The question is at which thickness of a film with (110) faces the density of states near the Fermi level of Ti2TaBi (P4/mmm) reaches 1.22 states/eV per atom, within 0.04 states/eV per atom. It is answered by calculations with PBEsol in the unnamed code. At settings other than 4.9, 7.4, 9.8 and 12.3 Å, no runs could be done.

At 4.9 Å, the first calculation yields 1.61 states/eV per atom. The value from the first run is too high, and that run used the extreme setting. Accordingly, the search continues on the one remaining side with 7.4 Å, which gives 1.20 states/eV per atom. The result therefore agrees with the target of 1.22 states/eV per atom within the tolerance, and no further run is needed.